My goal was to find, among 9 crystals that contain lanthanum, one whose basal-plane thermal expansion coefficient at 300 K comes to 10.65 ×10⁻⁶/K within 0.10 ×10⁻⁶/K. I ran PBEsol calculations in Quantum ESPRESSO for one candidate at a time. Earlier calculations give the formation energy for each candidate, as follows:

```
candidate,structure,formation energy (eV/atom)
RbLaS2,R-3m,-1.919
LaYO3,P-6m2,-3.329
LaHg2,P6/mmm,-0.593
La2SO2,P-3m1,-3.229
LaAlSi,I4_1md,-0.708
KLaO2,R-3m,-2.700
La2O3,P-3m1,-3.485
LaScO3,P-6m2,-3.271
LaC2,I4/mmm,-0.131
```

Among crystals that contain lanthanum, a higher formation energy has mostly gone with a larger basal-plane thermal expansion coefficient at 300 K in earlier results. I let that steer which candidate to try. First up was KLaO2, at 9.28 ×10⁻⁶/K. That was too low. I tried RbLaS2 next, with a formation energy of -1.919 eV/atom, which is higher, and found 10.61 ×10⁻⁶/K. That makes this the crystal I was after, matching 10.65 ×10⁻⁶/K closely enough.